Zr2HfSnTe8 (single layer): film height as a function of biaxial strain in its plane

The aim was to find the biaxial strain in its plane at which the film height of Zr2HfSnTe8 (single layer) reached 3.553 Å, within 0.006 Å. This was determined by calculations with MACE-MPA-0 in MACE. The calculations were restricted to -1.6, -0.8, 0, +0.8 and +1.6 %, and no other settings were available.

The initial setting was -0.8 %, for which 3.518 Å was obtained. This was lower than the target. A single result did not show in which direction to move, so the calculation was repeated at +0.8 %, which gave 3.460 Å. The last two results, joined by a straight line, pointed to roughly -1.77 %. Since -1.6 % was the nearest available setting, the run was made there, giving 3.554 Å. This met the target of 3.553 Å within the tolerance, and no further runs were made.